### Selection among crystals of space group Cmcm that contain oxygen of a crystal with a prescribed volume per atom

It is asked which of 13 crystals of space group Cmcm that contain oxygen has a volume per atom of 13.8 Å³, within 0.5 Å³. The volume per atom is calculated with PBEsol in VASP for one candidate at a time. The table below lists the known mean atomic mass of each candidate.

| candidate | mean atomic mass (u) |
|---|---|
| Lu3NbO7 | 66 |
| ZrAl2O5 | 28 |
| TiPO4 | 24 |
| BaLuIO2 | 94 |
| Li4PbO4 | 33 |
| FeHO2 | 22 |
| SrLaCuO4 | 51 |
| SrCuO2 | 46 |
| AgH2ClO | 32 |
| VPO4 | 24 |
| MgNb2O5 | 36 |
| CoSO4 | 26 |
| Ca4BiAsO | 66 |

The selection makes use of the observation, from earlier results for crystals of space group Cmcm that contain oxygen, that a higher mean atomic mass is mostly accompanied by a larger volume per atom.

The search begins with CoSO4, and its volume per atom is found to be 10.9 Å³. The value is too low. The next candidate is therefore MgNb2O5, whose mean atomic mass is higher, at 36 u, and for which 12.3 Å³ is obtained. A straight line through the last two results places the target at a mean atomic mass of about 47 u. Of the candidates left, SrCuO2 comes nearest, with 46 u, and it gives 14.1 Å³. The target of 13.8 Å³ is met within the tolerance, and the search among the crystals ends here.